The question was at which pressure the lattice parameter a of AlIn2As2P (Cm) came to 13.91 Å, within 0.02 Å. This was answered by PET-OMat-S calculations in UPET 0.3.1. The runs were limited to 0, 1.5, 3 and 4.5 GPa. No other settings were possible.

The first run, at 1.5 GPa, gave 13.81 Å. The value so far was too low. Since pressure usually shortens the lattice parameters, the next run used 0 GPa, on the side this pointed to, and gave 13.92 Å. The search ended here, since the result was inside the tolerance. Total: two runs. Interpolating between runs, exactly 13.91 Å would have been reached at about 0.14 GPa.